The goal is a density of 7.001 g/cm³ for TiMoN2 (P-6m2), with a tolerance of 0.010 g/cm³. We vary the biaxial strain in the (0001) plane and calculate each case with CHGNet 0.3.0 in the chgnet package. Not every setting can be computed. The runs are limited to -0.8, 0, +0.8 and +1.6 %.

At 0 %, the starting point, the value comes out as 7.155 g/cm³.

Here the result is too high. Since stretching a crystal usually lowers its density, we can tell where to look rather than guess. The next run uses +0.8 %, and it yields 7.084 g/cm³.

Drawing a straight line through the last two results, we expect the target near +1.74 %. We run at +1.6 %, the closest setting available, and obtain 7.008 g/cm³.

We are now within the tolerance, and the search is complete.